## Search over share of Hf replaced by Zr for a specified lattice parameter c of HfO2 (Pca2_1)

Target for this series: a lattice parameter c of 5.0926 Å for HfO2 (Pca2_1), within 0.0030 Å, by adjusting the share of Hf replaced by Zr. Calculations are done with PBE in VASP. No settings other than 0, 25, 50, 75 and 100 % could be computed in this series.

The series began at 75 %, with a result of 5.1171 Å. The value exceeds the target, and one run alone does not indicate the direction. A second run at 100 % gave 5.1300 Å. The last two results, joined by a straight line, indicate roughly 28 %. At 25 %, the closest setting, the result was 5.0919 Å. With 5.0919 Å at 25 %, the target of 5.0926 Å is met. The search is complete after three runs.